### Searching films that contain zinc for a target ionisation energy

Find one of 10 films that contain zinc whose ionisation energy is 8.0 eV, within 0.1 eV. You compute the candidates one after another using PBEsol+D3 in SIESTA.

For each candidate we already know the band gap from previous calculations, as the table shows.

| candidate | crystal structure | film | band gap (eV) |
|---|---|---|---|
| ZnF2(110) | rutile | 10.2 Å | 3.382 |
| ZnTe(10-10) | – | 7 Å, Te at the surface | 1.942 |
| MgZnSe2(11-20) | R3m | 4.1 Å | 2.945 |
| Zn3Te2Se(11-20) | P3m1 | 4.3 Å | 2.674 |
| ZnS(110) | zinc blende | 9.6 Å | 2.716 |
| Zn2TeSe(10-10) | – | 7 Å, Se at the surface | 2.150 |
| Zn2CdO3(100) | Cmc2_1 | 10.1 Å | 1.051 |
| ZnHg2Te3(010) | Imm2 | 13.8 Å | 0.901 |
| K2Zn6O7(100) | P4_2/mnm | 10.8 Å | 1.224 |
| ZnO(110) | zinc blende | 4.8 Å | 1.754 |

For films that contain zinc, previous calculations show that band gap and ionisation energy mostly rise together. A larger band gap thus points to a higher ionisation energy, and we choose accordingly. The search begins with Zn2CdO3(100). The calculation yields an ionisation energy of 6.3 eV. The value is too low. Next is ZnS(110), whose band gap of 2.716 eV is larger, and the result is 6.1 eV. The rule of thumb fails for ZnS(110), whose result lies further from the target. Other factors besides the band gap matter, and the search continues. Since the value falls short of the target, ZnF2(110) comes next, with a larger band gap of 3.382 eV. It gives 7.9 eV. The value is close enough to 8.0 eV, so this crystal is the answer.